## The hunt for a set band gap among crystals that contain niobium

There are 10 crystals that contain niobium to choose from, and the target is a band gap of 4.65 eV, within 0.09 eV. Each candidate gets its own PBE0@PBE calculation in GPAW 26.7.0. The structures themselves come from an earlier relaxation with LDA.

Known values of mean atomic mass for all candidates are collected below.

```json
[
  {"candidate": "LuNbO4 (P-4m2)", "mean atomic mass (u)": 55.3},
  {"candidate": "LiNbO3 (C2/m)", "mean atomic mass (u)": 29.6},
  {"candidate": "Ta3NbO10 (Pm)", "mean atomic mass (u)": 56.8},
  {"candidate": "Cs2TaNbO6 (P4/mmm)", "mean atomic mass (u)": 63.6},
  {"candidate": "YNbO4 (P-4m2)", "mean atomic mass (u)": 41.0},
  {"candidate": "LaNbPb2O6 (Pmm2)", "mean atomic mass (u)": 74.2},
  {"candidate": "NaLiNb2O6 (R3)", "mean atomic mass (u)": 31.2},
  {"candidate": "Li2TaNbO6 (P4/mmm)", "mean atomic mass (u)": 38.4},
  {"candidate": "Na2TaNbO6 (P4/mmm)", "mean atomic mass (u)": 41.6},
  {"candidate": "NbPb2BiO6 (Pmm2)", "mean atomic mass (u)": 81.2}
]
```

Guided by earlier results for crystals that contain niobium, the search relies on the finding that those with a higher mean atomic mass mostly show a smaller band gap.

To begin, LaNbPb2O6 is calculated. Its band gap is 3.49 eV. Below the target, then. Next in line is LuNbO4, chosen for its lower mean atomic mass of 55.3 u, and it gives 4.64 eV. This crystal fits, and the search ends here.